# Search among films that contain beryllium for a specified ionisation energy

An ionisation energy of 5.295 eV, within 0.060 eV, was sought among 14 films that contain beryllium by calculating one candidate at a time with PBEsol in VASP. Earlier calculations have provided the band gap for each candidate. These values are given below.

```
candidate              crystal structure                     film  band gap (eV)
BeTe(110)                    zinc blende                   11.9 Å          1.573
Be5Sn5Sb4P6(110)                       –  10 Å, Sb at the surface          0.430
Be2CdHgS4(11-20)                    P3m1                    5.6 Å          2.068
Be3CdSeS3(11-20)                     R3m                    5.4 Å          1.711
ZnBe3Cd2Te3Se3(10-10)               P31m                    6.1 Å          2.037
Zn3BeSeS3(11-20)                    P3m1                    7.5 Å          2.710
Be5Sn5As4P6(110)                       –  10 Å, As at the surface          0.222
Zn2BeSeS2(11-20)                    P3m1                    7.5 Å          2.647
Be3Te2S(110)                           –   12 Å, S at the surface          1.483
LiBeAs(100)                       P4/nmm                    7.5 Å          1.243
ZnBe3Se2S2(11-20)                    R3m                    5.4 Å          1.808
Be4CdSe2S3(11-20)                    R3m                    3.6 Å          3.232
Be3Te2O(110)                           –   12 Å, O at the surface          0.635
Mg2ZnBeO4(110)                         –   8 Å, Be at the surface          2.551
```

In the search, use was made of the tendency, seen in earlier results for films that contain beryllium, of a larger band gap to go mostly with a higher ionisation energy. A value of 4.640 eV was obtained for the first candidate, Be5Sn5Sb4P6(110). Too low a result led to the choice of a crystal with a larger band gap, namely LiBeAs(100) (1.243 eV), which yielded 4.097 eV. Against the rule of thumb, LiBeAs(100) led away from the target. The band gap is thus not the sole factor, and further candidates were considered. As the value fell short of the target, Zn3BeSeS3(11-20), whose band gap is larger at 2.710 eV, was calculated next and gave 5.985 eV. According to a linear estimate, a band gap of about 2.174 eV is required. The nearest candidate left is Be2CdHgS4(11-20), at 2.068 eV, which gave 6.006 eV. For Be2CdHgS4(11-20), the value departed from the target, showing that the band gap is not all that matters. The search went on. A crystal with a smaller band gap was needed after this high value, and Be3Te2S(110), at 1.483 eV, was calculated, giving 5.093 eV. A straight line through the last two results places the target at a band gap of about 1.612 eV. Of the remaining candidates, BeTe(110) comes nearest (1.573 eV), and it gave 5.255 eV. Since the result corresponds to the target of 5.295 eV, this crystal was taken as the one sought.